# Finding the biaxial strain in the (0001) plane at which YB2 (P6/mmm) reaches a target basal-plane Drude plasma energy

At what biaxial strain in the (0001) plane is the basal-plane Drude plasma energy of YB2 (P6/mmm) 5.745 eV, to within 0.040 eV? We find out with PBEsol calculations in the unnamed plane-wave code. Runs are possible only at -3.6, -2.4, -1.2 and 0 %.

A run at -1.2 % opens the search with 5.664 eV. That is too low. One run does not show which way to go, so a second run follows at -2.4 %. It gives 5.854 eV. The search ends without a match. The target of 5.745 eV lies between the results for -2.4 % and -1.2 %, two neighbouring settings, yet both miss by more than the tolerance. -1.2 % comes closest and gives 5.664 eV. Linear interpolation puts the target at about -1.7 %.